### Screening crystals of space group P3m1 that contain oxygen for a wanted minimum direct gap

This search covers 13 crystals of space group P3m1 that contain oxygen and looks for a minimum direct gap of 1.399 eV within 0.100 eV, using PBEsol as implemented in Quantum ESPRESSO for one candidate after another.

Before starting, it helps to have the formation energy of each candidate at hand. These values come from earlier calculations:

| candidate | formation energy (eV/atom) |
|---|---|
| Mg4SiSnO8 | -2.489 |
| YInO3 | -2.526 |
| Mg2Zn3Cd3O8 | -1.561 |
| LaScO3 | -3.421 |
| CdSn3O4 | -1.068 |
| TiSi3O8 | -2.888 |
| MgCd2O3 | -1.514 |
| Si2GeSnO8 | -2.010 |
| AgSbSO | -0.378 |
| MgGeO2 | -1.652 |
| ScGa2InO6 | -2.163 |
| LiAlO2 | -2.520 |
| Zr2SiGeO8 | -2.592 |

For crystals of space group P3m1 that contain oxygen, earlier results show a minimum direct gap that is mostly smaller where the formation energy is higher. We let this guide which candidate to try.

First up is LaScO3, with a result of 3.776 eV.

The result is above the target. We move to a higher formation energy and pick Si2GeSnO8 (-2.010 eV/atom), which gives 2.573 eV.

A linear estimate from the last two results points to a formation energy of about -0.633 eV/atom. The closest remaining candidate is AgSbSO, at -0.378 eV/atom. It gives 1.457 eV.

That meets the target of 1.399 eV within the tolerance, and the search stops here.